We look for the pressure that gives Y2GaInO6 (P-6m2) a lattice parameter a of 3.562 Å, to within 0.002 Å, using LDA in SIESTA 5.4.2. We can run the calculations only at 0, 1.5, 3 and 6 GPa.

We start at 0 GPa and get 3.580 Å.

We know that pressure usually shortens the lattice parameters. With the value too high, the next setting is 3 GPa, and it returns 3.561 Å. The value is close enough to 3.562 Å, so the search closes after two runs.